GaIn5Sb3As3 (Pm): the share of As replaced by P that gives a wanted lattice parameter c

At which share of As replaced by P does the lattice parameter c of GaIn5Sb3As3 (Pm) reach 10.681 Å, within 0.009 Å? Calculations with PET-MAD-S 1.6 in UPET answer this. We can run at 0, 33.3, 66.7 and 100 % and at no other setting.

The run at 33.3 % comes first and gives 10.789 Å. The value is too high. With only one point, the direction is unclear, so we try 0 %, which gives 10.853 Å. From a straight line through the last two runs, the estimate is 89 %. The run at 100 %, nearest to it, gives 10.680 Å. That matches 10.681 Å within tolerance, so the search stops here, after three runs.